## Shear strain between [110] and [001] required for a target mean nearest-neighbour distance in SiC (zinc blende)

Task: find the shear strain between [110] and [001] at which the mean nearest-neighbour distance of SiC (zinc blende) reaches 1.874 Å, within 0.001 Å. Calculations with r2SCAN+D4 in the unnamed plane-wave code answer this. Runs are possible only at 0, +0.75, +1.5 and +2.25 %.

The first run, at 0 %, gives 1.882 Å. The first run already used a setting at the end of the range, and its value came out too high. That leaves only the settings on one side of it, so the next run uses +1.5 %. It gives 1.874 Å. The result lies within the tolerance, and no further runs are needed.